# Searching crystals of space group P2 that contain oxygen for a wanted effective electron mass

Using PBEsol in SIESTA 5.4.2, I compute the effective electron mass of one candidate after another among 12 crystals of space group P2 that contain oxygen until one is at 0.820 mₑ to within 0.060 mₑ. Listing the minimum direct gap of each candidate, taken from calculations done before:

| candidate | minimum direct gap (eV) |
|---|---|
| Li6SbAsO8 | 2.806 |
| Si2GeSnO8 | 2.756 |
| ZrHfSiO6 | 4.960 |
| Li6BiAsO8 | 1.580 |
| SiGe2PbO8 | 0.693 |
| ZrSiGeO6 | 4.533 |
| SiGe2SnO8 | 1.701 |
| ZnCdW2O8 | 2.890 |
| ZrHf2TiO8 | 2.995 |
| LaYTa2O8 | 4.110 |
| SiGeSnO6 | 2.620 |
| Li6NbAsO8 | 3.091 |

I go by a trend among crystals of space group P2 that contain oxygen: a larger minimum direct gap usually comes with a larger effective electron mass. I started with Li6BiAsO8 and got 0.658 mₑ. Below target. Next candidate: SiGe2SnO8, minimum direct gap 1.701 eV, which is larger. It gives 0.220 mₑ. I expected SiGe2SnO8 to come closer, but it moved away. The minimum direct gap does not tell the whole story. To bring the value up I chose Li6NbAsO8, whose minimum direct gap of 3.091 eV is larger. Its result is 1.323 mₑ. By a straight line through the last two points, the target lies at a minimum direct gap of about 2.457 eV. Of the candidates left, SiGeSnO6 is closest with 2.620 eV. It gives 0.500 mₑ. The linear estimate from the last two results is a minimum direct gap of about 2.803 eV. The closest remaining candidate is Li6SbAsO8, at 2.806 eV, which gives 0.579 mₑ. The result is below the target, so I picked ZrHf2TiO8, with a larger minimum direct gap of 2.995 eV. Result: 0.823 mₑ. That matches 0.820 mₑ within tolerance, so I have my crystal.